# A worked example: biaxial strain in its plane and the mean nearest-neighbour distance of LaTbTe6 (single layer)

The task is to find the biaxial strain in its plane at which LaTbTe6 (single layer) has a mean nearest-neighbour distance of 3.18 Å. A result within 0.01 Å counts. We use PET-OMat-S in UPET. The available settings are -0.8, 0, +0.8 and +1.6 %. No values in between can be computed here.

First try: +1.6 %. This gives 3.21 Å. Physics tells us that stretching a crystal usually moves its atoms apart. The value is too high, so we step to 0 %. The result is 3.18 Å. The result lies within the tolerance. The search is over after two runs.